The question here is at which biaxial strain in the (10-10) plane the mean nearest-neighbour distance of Ga2InCuO4 (P-6m2) reaches 1.960 Å, within 0.002 Å. Calculations with PBEsol in VASP 6.6.1 are used to answer it. Calculations are available only at the following settings: -1.6, -0.8, 0, +0.8 and +1.6 %.

We begin at 0 % and obtain 1.973 Å. With the result too high, we can rely on a simple physical fact: stretching a crystal usually moves its atoms apart. The setting that this suggests next is -0.8 %, and it gives 1.961 Å. This is within the tolerance, so the search ends here after two runs.